At what pressure does the lattice parameter a of TiRu (CsCl type) come to 3.0771 Å, give or take 0.0030 Å? This search answers the question with PBE calculations run in ABINIT 10.8.3. Runs are available at 0, 3, 6 and 9 GPa and at no other settings.

The search opens with a run at 0 GPa, which gives 3.0827 Å. The value obtained so far is too high. Since pressure usually shortens the lattice parameters, the next run uses 3 GPa, which gives 3.0687 Å. No setting reaches the target of 3.0771 Å. It lies between the results for the neighbouring settings 0 GPa and 3 GPa, but neither is within the tolerance. The closest is 0 GPa, with 3.0827 Å. A straight line between the two results would reach the target at about 1.2 GPa.